The aim is to find the biaxial strain in the (001) plane at which Ti2Ta4WC7 (Cm) has a density of 12.21 g/cm³ (within 0.02 g/cm³), using PET-OMAD-S calculations carried out with UPET. Runs are restricted to -2.4, -1.6, -0.8 and 0 %.

At -0.8 %, the initial value is 12.34 g/cm³.

It is known that stretching a crystal usually lowers its density. With the current value too high, 0 % is chosen next and yields 12.22 g/cm³. The result meets the target of 12.21 g/cm³ within the tolerance, which ends the search.